The task is to find, among 12 aluminium-doped crystals that contain oxygen, a crystal with a substitution energy of -3.26 eV, give or take 0.07 eV. Calculations with MACE-MPA-0+D3(BJ), carried out in MACE 0.3.16, are made for one candidate after another.

The table below lists, for each candidate, the change in volume per atom obtained in earlier calculations.

| candidate | crystal structure | defect | change in volume (%) |
|---|---|---|---|
| MgZnO2 | P3m1 | Al-doped, cell of 32 atoms | -0.239 |
| MgZn7O8 | Amm2 | Al-doped, cell of 32 atoms | -0.745 |
| ZnBeO2 | P3m1 | Al-doped, cell of 36 atoms | -1.384 |
| Cd3Cu2Sn3O8 | C2 | Al-doped, cell of 32 atoms | 0.506 |
| ZnCdO2 | P3m1 | Al-doped, cell of 32 atoms | -0.351 |
| ZnO | rock salt | Al-doped, cell of 32 atoms | -0.301 |
| MgZn2O3 | R3 | Al-doped, cell of 24 atoms | -0.483 |
| YGaO3 | Pnma | Al-doped, cell of 40 atoms | -0.925 |
| Mg3ZnO4 | P4/mmm | Al-doped, cell of 32 atoms | 0.304 |
| ZnN2O6 | Pa-3 | Al-doped, cell of 36 atoms | -1.587 |
| Si3GeO8 | Cmmm | Al-doped, cell of 24 atoms | 1.121 |
| Te6Br2O11 | Cmcm | Al-doped, cell of 38 atoms | -1.144 |

Earlier results for aluminium-doped crystals that contain oxygen show that those with a larger change in volume per atom mostly have a higher substitution energy as well. This trend guides the choice of which candidate to try next. The search begins with Al-doped MgZn2O3, which yields -2.69 eV. Because the last value is too high, the next candidate should have a smaller change in volume per atom. Al-doped YGaO3, at -0.925 %, is chosen and yields -2.96 eV. The linear estimate based on the two most recent results is a change in volume per atom of about -1.416 %. Al-doped ZnBeO2 comes closest among the remaining crystals, at -1.384 %, and gives -3.23 eV. Because this result meets the target of -3.26 eV within the tolerance, this crystal is the one the search was after.